We require a crystal, from 12 films with (110) faces, whose electron affinity is 4.26 eV (tolerance 0.10 eV). Each candidate is calculated in turn with GPAW 26.7.0 at the HSE06@PBE level. The crystal structures were relaxed beforehand with PBEsol.

Earlier calculations give the following values of band gap for the candidates.

| candidate | crystal structure | film | band gap (eV) |
|---|---|---|---|
| Mg3Te2Se(110) | – | 12 Å, Se at the surface | 1.317 |
| SnPbTe2(110) | – | 10 Å, Sn at the surface | 0.495 |
| GaAlP2(110) | I-42d | 5.8 Å | 1.126 |
| Cd3Te2S(110) | – | 14 Å, S at the surface | 1.540 |
| Na2Te(110) | antifluorite | 10.2 Å | 2.862 |
| GaIn2N3(110) | – | 11 Å, Ga at the surface | 0.934 |
| CdS(110) | – | 10 Å, S at the surface | 2.493 |
| HfO2(110) | I4_1/amd | 7.0 Å | 5.093 |
| CsTlICl(110) | P4mm | 10.2 Å | 3.414 |
| BaSrTe2(110) | – | 10 Å, Sr at the surface | 2.394 |
| Si(110) | diamond | 5.8 Å, H-capped | 2.160 |
| Cs2SnCl6(110) | Fm-3m | 11.0 Å | 4.068 |

Among films with (110) faces, a larger band gap has generally gone with a smaller electron affinity in earlier results, and the search is steered accordingly.

The first candidate is Si(110), with an electron affinity of 3.07 eV. The value falls short of the target. We therefore moved to GaIn2N3(110), whose band gap is smaller at 0.934 eV, and obtained 5.35 eV. The last two results, joined by a straight line, point to a band gap of about 1.520 eV. Cd3Te2S(110), with 1.540 eV, is the closest remaining candidate and gives 4.22 eV. The result lies within tolerance of the target of 4.26 eV, so the search closes with this crystal.